Locating a prescribed maximum lasting d-shell moment within crystals of space group P4/mmm that contain nitrogen

Which of 9 crystals of space group P4/mmm that contain nitrogen has a maximum lasting d-shell moment of 1.340 μB, within 0.090 μB? The maximum lasting d-shell moment is calculated with PBEsol+DMFT in w2dynamics, one candidate at a time. Before these calculations, all structures had been relaxed with r2SCAN. The calculations assume a paramagnet at 600 K.

Earlier calculations give the maximum instantaneous d-shell moment of each candidate:

```
candidate	max. instantaneous moment of a d shell (μB)
TiVN2	2.101
HfNbV2N4	2.601
HfNbMo2N4	1.688
ZrTiN2	1.451
ZrTi2NbN4	1.595
HfTi2NbN4	1.596
ZrHf2NbN4	1.607
TiAlN2	1.429
TiCrN2	2.836
```

The search is guided by earlier results for crystals of space group P4/mmm that contain nitrogen, in which a larger maximum instantaneous d-shell moment mostly came with a larger maximum lasting d-shell moment.

First, HfNbV2N4 is calculated. Result: 2.280 μB.

The result exceeds the target. Next comes TiVN2, whose maximum instantaneous d-shell moment is smaller at 2.101 μB. Result: 1.282 μB.

With this result inside the tolerance, the crystal is identified and the search is complete after two runs.